Calculations with r2SCAN in VASP were used to find the pressure that brings the band gap of WMo3Te8 (Imm2) to 0.72 eV within 0.02 eV. Atomic positions and cell parameters were taken from earlier relaxations with r2SCAN+rVV10. Calculations are available only at 0, 1.5, 3, 4.5 and 6 GPa.

The initial calculation at 1.5 GPa yields 0.80 eV. The value is too high. To determine the direction of change, a second run at 3 GPa was made, which gives 0.72 eV. This is within the tolerance, and the search ends after two runs.